# Protocol: finding a chosen formation energy within a set of crystals that contain bromine

Which of 11 crystals that contain bromine has a formation energy of -1.3538 eV/atom, within 0.0300 eV/atom? The formation energy is calculated for one candidate at a time with PET-OMAD-S in UPET. For each candidate, the table lists the mean nearest-neighbour distance obtained in earlier calculations.

| candidate | structure | mean nearest-neighbour distance (Å) |
|---|---|---|
| Cs4I3Br | Im-3m | 3.849 |
| CsRbAgBiBr6 | P4mm | 2.958 |
| ZnHgAsBr | R3m | 2.526 |
| CsNaPb2Br6 | P4/mmm | 3.154 |
| Na2BrCl | P4/mmm | 2.890 |
| Pb4IBr7 | Cm | 3.022 |
| CsAsBr4 | Cmmm | 2.768 |
| Cs2Ge2BrCl5 | Cmmm | 2.830 |
| Mg2SnPBr3 | P4/mmm | 2.774 |
| CsPbBr2Cl | P4/mmm | 3.109 |
| Cs2Ca2BrCl5 | Cmmm | 2.905 |

The choice of candidates is guided by a trend seen in earlier results for crystals that contain bromine: where the mean nearest-neighbour distance is larger, the formation energy is mostly lower.

1. Na2BrCl is calculated first, and its formation energy is -1.7366 eV/atom.
2. The value is too low. We move to a smaller mean nearest-neighbour distance and take CsAsBr4 (2.768 Å), which gives -0.9346 eV/atom.
3. A straight line through the last two results puts the target at a mean nearest-neighbour distance of about 2.832 Å. Of the remaining candidates, Cs2Ge2BrCl5 comes nearest (2.830 Å), and it gives -1.3654 eV/atom.

That is within the tolerance, so this is the crystal the search was meant to find.